Searching crystals of space group P-6m2 for a crystal with a target band gap

The task was to identify, among 11 crystals of space group P-6m2, a crystal with a band gap of 0.97 eV ± 0.05 eV. I calculated candidates one by one using G0W0@PBE in VASP. The geometries come from a prior relaxation with rev-vdW-DF2. The candidates and their known mean atomic mass are as follows.

```json
[
  {"candidate": "GaN", "mean atomic mass (u)": 42},
  {"candidate": "BN", "mean atomic mass (u)": 12},
  {"candidate": "In2PCl", "mean atomic mass (u)": 74},
  {"candidate": "SiSnC2", "mean atomic mass (u)": 43},
  {"candidate": "GeSnC2", "mean atomic mass (u)": 54},
  {"candidate": "GeSiC2", "mean atomic mass (u)": 31},
  {"candidate": "CrWSe4", "mean atomic mass (u)": 92},
  {"candidate": "Ga2SeS", "mean atomic mass (u)": 63},
  {"candidate": "GaP", "mean atomic mass (u)": 50},
  {"candidate": "In2SeS", "mean atomic mass (u)": 85},
  {"candidate": "Al2SeS", "mean atomic mass (u)": 41}
]
```

I guide the choice by a trend seen in earlier results for crystals of space group P-6m2: those with a higher mean atomic mass mostly have a smaller band gap.

1. Starting candidate: GaP, result 1.36 eV.
2. The result is above the target. Next came GeSnC2, with a higher mean atomic mass of 54 u, which gave 1.43 eV.
3. For GeSnC2 the value moved the wrong way, so the mean atomic mass is only a rough guide. The search continued. Since the value exceeds the target, I took Ga2SeS, whose mean atomic mass is higher at 63 u. The result was 2.05 eV.
4. Contrary to the rule of thumb, Ga2SeS lies further from the target. The mean atomic mass is evidently not all that counts, and I went on with further candidates. To bring the value down, I picked In2SeS, with a higher mean atomic mass (85 u), and got 1.14 eV.
5. By a linear estimate from the last two results, the target corresponds to a mean atomic mass near 89 u. The closest candidate left is CrWSe4, at 92 u. It gave 0.94 eV.

That matches the target of 0.97 eV within the tolerance, so this is the crystal I was after.